The task is to find the strain along [11-20] under uniaxial stress at which the minimum direct gap of GaP (wurtzite) reaches 1.278 eV, within 0.004 eV. This is determined by calculations with PBE in CP2K. Runs are limited to -0.5, 0, +0.5 and +1 %.

Run 1 at 0 % gives 1.266 eV.

This is below the target. Since one run does not show which direction to take, a second run is made at +1 %. It gives 1.161 eV.

The last step went in the wrong direction, so the next run is at -0.5 %, on the other side. It gives 1.277 eV.

This meets the target of 1.278 eV within the tolerance, and the search stops here.